# Pressure as a control parameter for the density of CaZrPd2Pb (Cmmm)

For CaZrPd2Pb (Cmmm), the pressure required to bring the density to 8.974 g/cm³, within 0.010 g/cm³, was established by a series of PBEsol calculations with Quantum ESPRESSO. Only the settings 0, 1, 2 and 3 GPa could be sampled in the calculations.

The search was started at 0 GPa, where 8.882 g/cm³ was found. The value obtained so far was too low. Since pressure raises the density, the search moved to 2 GPa, which gave 9.073 g/cm³. A linear estimate from the previous two runs suggests 1.0 GPa. Accordingly, 1 GPa was chosen as the nearest available setting, yielding 8.980 g/cm³. With this value, the target is reproduced within the tolerance, and the search was terminated.